A band gap of 0.86 eV, within 0.01 eV, was sought for W2MoSe3S3 (Cm) by varying the biaxial strain in the (001) plane. All runs were performed with PBE+D3(BJ) in GPAW 26.7.0. Calculations can be performed only at the following settings: -1.5, -0.75, 0, +0.75 and +1.5 %.

A first run was made at 0 % and gave 0.81 eV. As the value was too low and the direction of change was not yet known, a second run was made at +1.5 %. It gave 0.77 eV.

According to a straight line through the two latest results, the target lies at about −1.87 %. At −1.5 %, the nearest possible setting, 0.86 eV was obtained. With this, the target was reached to within the tolerance after three runs in total.